### Tuning the mean nearest-neighbour distance of ZnCd2SeS2 (P3m1) through the biaxial strain in the (0001) plane

To find the biaxial strain in the (0001) plane at which ZnCd2SeS2 (P3m1) attains a mean nearest-neighbour distance of 2.526 Å, within 0.001 Å, we performed a series of SevenNet-0 calculations with SevenNet. Since runs are possible only at 0, +0.75, +1.5 and +2.25 %, the answer is restricted to these values.

At 0 %, the initial run gives 2.513 Å. It is known that stretching a crystal usually moves its atoms apart. As the current result was too low, this pointed to +1.5 % as the next setting, and the run there gave 2.524 Å. The direction of the last step was correct, but its size was insufficient. A run further along, at +2.25 %, gives 2.529 Å. The target of 2.526 Å falls between the results obtained at +1.5 % and +2.25 %, which are neighbours among the available settings. Neither result is within the tolerance, however, and the search therefore found no setting. The closest is +1.5 %, which gave 2.524 Å, while linear interpolation puts the crossing at about +1.80 %.